Among 8 crystals of space group Cm, we want the one that reaches a bulk modulus of 174.5 GPa, within 5.0 GPa. We compute the bulk modulus with PET-OMat-S in UPET 0.3.1, one crystal after another.

We know the mean nearest-neighbour distance of every candidate from earlier calculations. The table shows them.

```
candidate      mean nearest-neighbour distance (Å)
Si3Ge8Sn2Pb                                 2.4992
Si2Ge3Sn                                    2.4482
Si4SnC5                                     1.9144
Cs4Sb3As3                                   3.0739
Ti2MoSi5Ge                                  2.6361
ScGa2In3N6                                  2.0446
Si8SnC3                                     2.0533
Ta2Nb2WMoC3N3                               2.1871
```

If we look at earlier results for crystals of space group Cm, a larger mean nearest-neighbour distance mostly comes with a lower bulk modulus. We choose the next candidate with that in mind.

We begin with Si8SnC3 and get 66.3 GPa. That lands too low. We choose Si4SnC5, which has a smaller mean nearest-neighbour distance of 1.9144 Å, and get 184.4 GPa. We take a linear estimate through the last two results: a mean nearest-neighbour distance of about 1.9260 Å. The best match left is ScGa2In3N6, at 2.0446 Å, which gives 131.8 GPa. Look at what the three runs give us. Together with the search rule, they say the crystal we want has a mean nearest-neighbour distance between 1.9144 Å and 2.0446 Å, with 174.5 GPa as the aim. No candidate we have not tried yet lands in that range, so the search stops here. The nearest value belongs to Si4SnC5, at 184.4 GPa.